**Adjusting the pressure to obtain a given c-axis thermal expansion coefficient at 300 K in ZnSe (wurtzite)**

The aim here is to find the pressure that gives ZnSe (wurtzite) a c-axis thermal expansion coefficient at 300 K of 3.78 ×10⁻⁶/K within 0.20 ×10⁻⁶/K. All calculations were done with PBEsol in VASP 6.6.1. Only 0, 1, 2, 3 and 4 GPa can be used as settings.

Starting at 0 GPa, I obtain 6.75 ×10⁻⁶/K. First run: an extreme setting, and the value is too high. There is nothing further out in that direction, so the search moves the other way. 1 GPa gives 6.00 ×10⁻⁶/K. A straight line through the last two runs reaches the target at about 4.0 GPa. The nearest available setting is 4 GPa, which gives 3.68 ×10⁻⁶/K. This is within the tolerance of the target, so I stopped the search here.